At which share of Ba replaced by Pb does the effective electron mass of BaTe (rock salt) reach 0.123 mₑ, within 0.002 mₑ? To answer this I ran calculations with PBEsol in VASP 6.6.1. Runs are possible only at the following settings: 0, 25, 50, 75 and 100 %.

The calculation at 25 %, the first of the series, gave 0.162 mₑ. Since the value was too high and the direction was not yet known, I made a second run at 50 %, obtaining 0.144 mₑ.

The last two runs, joined by a straight line, suggest about 79 %. At 75 %, the nearest setting available, the result was 0.129 mₑ. The last step went the right way but not far enough, so I went further, to 100 %. It gave 0.123 mₑ. With this result the target is met within the tolerance, after four runs.